The pressure at which the lattice parameter c of ZrHf2TiO8 (Cm) equals 7.897 Å, to within 0.003 Å, is found by calculations in UPET with PET-OMat-S. Only the following settings are available for calculation: 0, 2, 4 and 8 GPa.

First run: 0 GPa, result 7.915 Å.

The value so far is too high. Since pressure usually shortens the lattice parameters, the next run uses 2 GPa. It gives 7.897 Å.

The tolerance is met, so no further run is needed.